### Search for a target change in volume per atom among iron-doped crystals

I was looking for one among 12 iron-doped crystals with a change in volume per atom of 0.830 %, to within 0.070 %. Each candidate was calculated in turn in UPET using PET-OMat-S. For each candidate, the distance to the site's neighbours from earlier calculations is shown in the table.

| candidate | crystal structure | defect | mean distance to neighbours (Å) |
|---|---|---|---|
| YGa5Co | P4/mmm | Fe-doped, cell of 28 atoms | 2.4711 |
| SrCu3Sn4O12 | Im-3 | Fe-doped, cell of 40 atoms | 2.0675 |
| LiTi2O4 | spinel | Fe-doped, cell of 28 atoms | 2.0154 |
| CaNi4Si2Pb | P-6m2 | Fe-doped, cell of 32 atoms | 2.4258 |
| TaCo4Ir | F-43m | Fe-doped, cell of 24 atoms | 2.3521 |
| LiNbO3 | R3c | Fe-doped, cell of 40 atoms | 2.1749 |
| Ru | fcc | Fe-doped, cell of 27 atoms | 2.6739 |
| HfNbAl6 | C2/m | Fe-doped, cell of 24 atoms | 2.8108 |
| MnCo2Ge | Heusler | Fe-doped, cell of 32 atoms | 2.4705 |
| TiNiSi2 | Pmmm | Fe-doped, cell of 32 atoms | 2.6040 |
| V3Ir | Pm-3n | Fe-doped, cell of 32 atoms | 2.6268 |
| Zr2AuIrSn2 | R3m | Fe-doped, cell of 24 atoms | 2.6669 |

Earlier results for iron-doped crystals showed that those with a larger distance to the site's neighbours mostly had a smaller change in volume per atom, so I used that to guide the choice.

First I calculated Fe-doped Zr2AuIrSn2. Its change in volume per atom was −1.093 %. The result was below the target, so the next candidate needed a smaller distance to the site's neighbours. I chose Fe-doped SrCu3Sn4O12 (2.0675 Å), which gave 0.631 %. From a linear estimate based on the last two results, the target corresponded to a distance to the site's neighbours of roughly 1.9983 Å. The closest remaining candidate was Fe-doped LiTi2O4, at 2.0154 Å, which gave 1.513 %. After three runs, I stopped the search with nothing found. The target was 0.830 %. The results and the search rule put the wanted distance to the site's neighbours between 2.0154 Å and 2.0675 Å, and no candidate left untried had a distance to the site's neighbours there. The nearest we got was Fe-doped SrCu3Sn4O12, with 0.631 %.